# Finding the pressure that gives CaPd2 (cubic Laves) a target density

The task is to find the pressure at which CaPd2 (cubic Laves) has a density of 7.386 g/cm³, to within 0.020 g/cm³. The calculations use SevenNet-l3i5 in SevenNet 0.13.0. Our choice is restricted to 0, 1.5, 3, 4.5 and 6 GPa, because these are the only settings at which a run can be done.

We begin with 0 GPa, which gives 7.207 g/cm³. The current value is too low, and since pressure raises the density, we choose 1.5 GPa for the next run. It yields 7.319 g/cm³. A linear estimate from the last two runs puts the target near 2.4 GPa. We run at 3 GPa, the closest available setting, and get 7.423 g/cm³. Neither 1.5 GPa nor 3 GPa comes within the tolerance, although the target of 7.386 g/cm³ lies between their results. The closest is 3 GPa, with 7.423 g/cm³. A straight line between the two results reaches 7.386 g/cm³ at about 2.5 GPa.